### Determination of the pressure giving a set mean nearest-neighbour distance for Sr2HfSnO6 (C2/m)

The pressure is sought at which the mean nearest-neighbour distance of Sr2HfSnO6 (C2/m) comes to 2.1614 Å, within 0.0010 Å. The mean nearest-neighbour distance is calculated with MACE-MPA-0 in MACE. Restriction: the setting is limited to 0, 1.5, 3 and 4.5 GPa.

At 0 GPa, the first run gives 2.1688 Å. The value is too high. Given that pressure usually brings the atoms closer together, the appropriate next setting is 1.5 GPa. The run with 1.5 GPa gives 2.1619 Å. That meets the target of 2.1614 Å within the tolerance, so no further run is needed.